Using PBE in VASP 6.6.1, I searched for the biaxial strain in the (100) plane that brings the mean nearest-neighbour distance of W2MoSi6 (C222) to 2.6005 Å, within 0.0020 Å. The settings are limited to 0, +0.8, +1.6 and +2.4 %, so any run has to use one of them.

I started at 0 %, which gave 2.5723 Å. At this point the result was too low. It is known that stretching a crystal usually moves its atoms apart, and that told me which side to search on. The next setting was +1.6 %, with a result of 2.6014 Å. Since this lies within the tolerance, no further runs were needed. The search took two runs in total.